The search described here concerns the share of Zn replaced by Mg at which the density of Zn2Ag (P6_3/mmc) attains 6.958 g/cm³, allowing a deviation of 0.300 g/cm³. It relies on calculations with PET-OMAD-S, run in UPET. Calculations can be performed only at the following settings: 0, 25, 50, 75 and 100 %.

The starting point is 100 %, which gives 4.291 g/cm³. A result below the target at the outermost setting leaves only one direction open for the search. The calculation proceeds to 75 %, which gives 5.253 g/cm³. The last two runs, joined by a straight line, indicate the target at roughly 31 %. The closest setting that can be used is 25 %, where the result is 7.659 g/cm³. A linear estimate based on the last two results places the target near 40 %. The run is therefore made at 50 %, the closest available setting, and yields 6.353 g/cm³. The search ends without a setting that meets the tolerance. The target of 6.958 g/cm³ falls between the values obtained for 25 % and 50 %, two neighbouring settings, and the nearer result is that of 50 %, namely 6.353 g/cm³. Interpolating linearly between them gives an estimate of about 38 %.